Picking a crystal by its minimum direct gap: a look at films with (110) faces that contain arsenic

The search is for one of 10 films with (110) faces that contain arsenic with a minimum direct gap of 0.744 eV, give or take 0.030 eV. Each candidate is calculated in turn with PBEsol in GPAW 26.7.0. Earlier calculations already give the mean nearest-neighbour distance of each candidate, as listed below.

| candidate | crystal structure | film | mean nearest-neighbour distance (Å) |
|---|---|---|---|
| GaAlAs2(110) | Pmn2_1 | 10.8 Å | 2.49 |
| CdSnAs2(110) | I-42d | 8.6 Å | 2.59 |
| Al5As2P3(110) | – | 10 Å, As at the surface | 2.36 |
| In2AsP(110) | I-42d | 8.5 Å | 2.55 |
| YAsO4(110) | I4_1/amd | 5.0 Å | 1.80 |
| InAs(110) | – | 9 Å, As at the surface | 2.62 |
| In5Sb2As3(110) | – | 11 Å, Sb at the surface | 2.64 |
| In3As2P(110) | C222_1 | 11.4 Å | 2.59 |
| BAs(110) | zinc blende | 6.8 Å | 2.02 |
| ZnSiAs2(110) | I-42d | 4.0 Å | 2.32 |

For films with (110) faces that contain arsenic, earlier results show that mean nearest-neighbour distance and minimum direct gap tend to move in opposite directions: a larger mean nearest-neighbour distance mostly means a smaller minimum direct gap. We use this to pick the next candidate. The first candidate is ZnSiAs2(110), with a minimum direct gap of 1.181 eV. The result is above the target, so we turn to a crystal with a larger mean nearest-neighbour distance, namely GaAlAs2(110) (2.49 Å), which gives 1.002 eV. The value lies above the target. A crystal with a larger mean nearest-neighbour distance should help, so CdSnAs2(110) (2.59 Å) is next, giving 0.742 eV. That settles it: this crystal is the one we were after.